Matching a required electron affinity within films with (11-20) faces that contain nitrogen

I ask which of 10 films with (11-20) faces that contain nitrogen has an electron affinity of 4.559 eV, within 0.080 eV, and calculate the electron affinity for one candidate at a time with PBE+D3(BJ) in GPAW 26.7.0. The structures used here had been relaxed beforehand with PBE, not with the method of the calculations themselves. For each candidate, the table gives its band gap from earlier calculations.

| candidate | crystal structure | film | band gap (eV) |
|---|---|---|---|
| Li4IN(11-20) | R-3m | 3.9 Å | 1.98 |
| ZnSiN2(11-20) | R3m | 9.3 Å | 1.15 |
| Al5B5Sb2N8(11-20) | – | 7 Å, Sb at the surface | 1.07 |
| In2PN(11-20) | P3m1 | 7.8 Å | 0.66 |
| Al5B5As2N8(11-20) | – | 7 Å, As at the surface | 1.43 |
| AlBN2(11-20) | – | 7 Å, N at the surface | 2.46 |
| GaInAsN(11-20) | R3m | 7.4 Å | 0.22 |
| Ga2AsN(11-20) | P3m1 | 7.3 Å | 0.58 |
| Ga2PN(11-20) | R3m | 7.1 Å | 0.98 |
| AlGaAsN(11-20) | P3m1 | 7.2 Å | 0.50 |

I choose candidates with the help of earlier results for films with (11-20) faces that contain nitrogen: in these, the band gap and the electron affinity mostly move in opposite directions, so a larger band gap points to a smaller electron affinity. I start with Al5B5Sb2N8(11-20) and obtain 3.869 eV. Too low. I therefore pick In2PN(11-20), whose band gap is smaller at 0.66 eV, and obtain 4.612 eV. This crystal meets the target of 4.559 eV, so the search ends here.